The question addressed here is at which biaxial strain in the (0001) plane the in-plane stress of BaO (NiAs type) comes to -0.94 GPa, allowing a deviation of 0.20 GPa. Calculations with r2SCAN, run in the unnamed plane-wave code, are used to answer it. Runs can be carried out at -1, -0.5, +0.5 and +1 % and at no other settings.

At -1 %, the starting point, the calculation yields -1.69 GPa. The result up to here was too low. Given that more stretching needs more tensile stress, the appropriate next setting was -0.5 %, and it gave -0.83 GPa. With this the search was complete, since the result is within the tolerance.